The aim is a band gap of 6.3 eV, within 0.2 eV, among 8 films with (101) faces. Each candidate gets its own r2SCAN+D3(BJ) calculation in the unnamed code.

Mean nearest-neighbour distances for each candidate, from earlier calculations:

```
candidate	crystal structure	film	mean nearest-neighbour distance (Å)
Zr5Se2O8(101)	–	15 Å, Se at the surface	2.183
Zr5S2O8(101)	–	15 Å, S at the surface	2.164
BeO(101)	P4_2/mnm	11.6 Å	1.568
ZrO2(101)	P4_2/nmc	14.7 Å	2.070
SnO2(101)	rutile	10.8 Å	2.022
SiO2(101)	rutile	9.0 Å	1.677
NbRh(101)	P4/mmm	9.1 Å	2.682
Cu2PS4(101)	I-42m	13.8 Å	2.100
```

Earlier results for films with (101) faces show that those with a larger mean nearest-neighbour distance mostly have a smaller band gap. This guides the choice among the candidates.

Starting with NbRh(101), the result is 0.0 eV.

Below target, so the next pick is SiO2(101), whose mean nearest-neighbour distance, 1.677 Å, is smaller. Result: 4.9 eV.

Since this falls short, a candidate with a smaller mean nearest-neighbour distance is chosen: BeO(101) (1.568 Å), which returns 6.3 eV.

That matches the target within tolerance, and the search ends with this crystal.